The target is a maximum zone-centre phonon frequency without LO shift of 303.18 cm⁻¹, within 5.00 cm⁻¹. The candidates are 12 crystals of space group P4mm that contain copper. Each run uses PBEsol in VASP 6.6.1 on one candidate.

Previous calculations provide the mean nearest-neighbour distance of all candidates. The table below lists them.

| candidate | mean nearest-neighbour distance (Å) |
|---|---|
| Ti2CuAu | 2.660 |
| Nb2CuRu | 2.646 |
| Al3CuPtRh | 2.586 |
| AlCuO2 | 1.924 |
| Cu3Se2 | 2.427 |
| TaAlCu2 | 2.554 |
| CuPtIrRu | 2.628 |
| TiTaCuRu | 2.627 |
| MnAlCdCu | 2.608 |
| TaAl3Cu2 | 2.625 |
| TiAlCoCu | 2.495 |
| NbAlCoCu | 2.499 |

For crystals of space group P4mm that contain copper, earlier results link mean nearest-neighbour distance and maximum zone-centre phonon frequency without LO shift. A higher value of one mostly comes with a lower value of the other. The choice of candidates follows this.

The first candidate is TiAlCoCu. Its maximum zone-centre phonon frequency without LO shift comes out as 321.44 cm⁻¹. This result is too high. A crystal with a larger mean nearest-neighbour distance is therefore next. This is NbAlCoCu, with a mean nearest-neighbour distance of 2.499 Å. It gives 329.81 cm⁻¹. For NbAlCoCu, the value went the wrong way. The mean nearest-neighbour distance alone does not decide the outcome. The search continues. Since the value is too high, we pick Al3CuPtRh, whose mean nearest-neighbour distance is larger at 2.586 Å. The result is 353.07 cm⁻¹. Contrary to the rule of thumb, Al3CuPtRh moved the result away from the target. Other factors besides the mean nearest-neighbour distance play a part. The search goes on from here. Since the value lies above the target, Ti2CuAu is chosen for its larger mean nearest-neighbour distance of 2.660 Å. It yields 303.87 cm⁻¹. The tolerance is met. The search ends after four runs.